# Which of the crystals of space group R3m has the wanted minimum direct gap

Among 12 crystals of space group R3m, one with a minimum direct gap of 3.1 eV is wanted. Results within 0.1 eV count as a match. The minimum direct gap comes from r2SCAN calculations in GPAW, done for one candidate after another. The structures used here come from an earlier relaxation with PBEsol. The mean atomic mass does not need to be calculated. The table lists it for every candidate.

| candidate | mean atomic mass (u) |
|---|---|
| AlInO3 | 38.0 |
| ZnCdSe2 | 83.9 |
| In2AsP | 83.9 |
| ZrSiC2 | 35.8 |
| GeSiC2 | 31.2 |
| Mg2BiCl | 73.3 |
| BaSrZr2O6 | 50.3 |
| BaSr2TiWO8 | 51.7 |
| Rb2TeI3Cl3 | 87.3 |
| InAlSb2 | 96.3 |
| Zr2AuRhSn2 | 120.0 |
| AgAuI2 | 139.7 |

The choice of candidate follows earlier results. For crystals of space group R3m, the minimum direct gap mostly falls as the mean atomic mass rises.

The first crystal to be calculated is AgAuI2. It gives 0.6 eV. This is too low. The next choice is Mg2BiCl, which has a lower mean atomic mass of 73.3 u. Its result is 0.7 eV. Since the value is too low, the search moves to a lower mean atomic mass. The next candidate is GeSiC2, with 31.2 u. It gives 3.1 eV. The result lies within the tolerance. This crystal is the answer, found after three runs.